Tuning W3MoSi8 (P2/m) to a target strain normal to the plane by way of the biaxial strain in the (010) plane

Goal: find the biaxial strain in the (010) plane at which the strain normal to the plane of W3MoSi8 (P2/m) reaches -0.41 %, within 0.08 %. Calculations with PET-MAD-S 1.6 in UPET 0.3.1 answer this. Possible settings: -3, -1.5, +1.5 and +3 % only.

At +3 % the result is -0.83 %. Next run: +1.5 %, chosen because the value is too low and a crystal that is stretched in a plane usually gets thinner across it. It gives -0.42 %. Target reached within the tolerance after two runs, so no further runs are needed.